Finding the strain along [110] under uniaxial stress at which Sr2MoO4 (I4/mmm) reaches a target transverse strain

At which strain along [110] under uniaxial stress does the transverse strain of Sr2MoO4 (I4/mmm) reach -0.816 %, within 0.080 %? This question is answered by calculations with PET-MAD-S 1.6 in UPET. Calculations can be carried out only at the following settings: -2.4, -1.2, +1.2 and +2.4 %.

The first run, at -2.4 %, gives 0.836 %. Because the current value is too high and a crystal that is stretched in one direction usually shrinks across it, the setting is moved accordingly. The run at -1.2 % gives 0.409 %. From the last two runs, a linear estimate gives about +2.2 %. The next run is made at +2.4 %, the setting closest to it, with the result -0.770 %. The result falls within the tolerance, and the search stops after three runs.